# Lattice parameter a of SiC (zinc blende) as a function of share of Si replaced by Ge

For SiC (zinc blende), the question is which share of Si replaced by Ge gives a lattice parameter a of 4.349 Å within 0.010 Å. Each run is an r2SCAN calculation in VASP. Calculations are available only at 0, 25, 50, 75 and 100 %.

First run: 100 %, giving 4.571 Å. Because the first run, at the end of the range, gave too high a value, all remaining candidates lie on one side. The next is 50 %, with a result of 4.462 Å. The change was in the right direction but too small. A run further on, at 25 %, gives 4.408 Å. Right direction, not far enough: the next run is at 0 %, giving 4.355 Å. With this run the target of 4.349 Å is reached within the tolerance, after four runs in all.